Using PBEsol in VASP, we look for the biaxial strain in the (0001) plane at which ScAl2GaO6 (R3) reaches a minimum direct gap of 4.30 eV, allowing 0.05 eV either way. The available settings are -2, -1, 0, +1 and +2 %, and no others can be run.

At 0 %, the first calculation gives 4.60 eV.
The value is too high, but one run does not show the direction. We try −2 % next and get 5.02 eV.
Drawing a straight line through the last two results puts the target near +1.4 %. We run the closest setting, +1 %, and get 4.32 eV.
With that, the result is inside the tolerance and no further runs are needed.

Below is the complete run log for this search, in the order the runs were made.

```
strain (%)  minimum direct gap (eV)
0                              4.60
−2                             5.02
1                              4.32
```